# Determination of the pressure at which Zr2Ge2TeO (P4mm) attains a specified volume per atom

This entry documents a search for the pressure at which Zr2Ge2TeO (P4mm) attains a volume per atom of 17.464 Å³ (tolerance 0.080 Å³), using PBE in VASP. Calculations are available only at the following settings: 0, 2.5, 5, 7.5 and 10 GPa.

The search begins at 0 GPa, where the result is 18.932 Å³. As pressure lowers the volume per atom, and the value obtained so far was too high, the search continued with 2.5 GPa. The result was 18.478 Å³. From the last two points, a linear estimate puts the target at roughly 8.1 GPa. The nearest setting is 7.5 GPa, where the result is 17.743 Å³. A linear estimate from the last two results places the target near 9.4 GPa. The closest setting, 10 GPa, gives 17.432 Å³. As the result falls within the tolerance, the search is complete.